### Matching a desired density of states near the Fermi level within crystals of space group P-6m2

The aim is to identify, from 9 crystals of space group P-6m2, a crystal whose density of states near the Fermi level equals 0.26 states/eV per atom with a tolerance of 0.02 states/eV per atom. Candidates are calculated one after another with optB88-vdW in CP2K. All structures had been optimised with PBE+D3(BJ) before the present calculations.

The candidates and their known values of the mean atomic mass are given in the following table.

| candidate | mean atomic mass (u) |
|---|---|
| TaWS4 | 82 |
| ZnGeN2 | 42 |
| NbMoBr2N2 | 63 |
| NbWSe4 | 99 |
| NbTeS | 84 |
| ReWSe4 | 114 |
| ZnSnN2 | 53 |
| ReTeS | 115 |
| ZnSiN2 | 30 |

For crystals of space group P-6m2, earlier data suggest that the density of states near the Fermi level is mostly higher where the mean atomic mass is higher, which is used to direct the search. The first candidate, NbMoBr2N2, gives a density of states near the Fermi level of 0.85 states/eV per atom. The result is above the target, so ZnSiN2, with a lower mean atomic mass of 30 u, is calculated next and gives 0.27 states/eV per atom. The result agrees with 0.26 states/eV per atom within the tolerance, so this crystal is the one sought.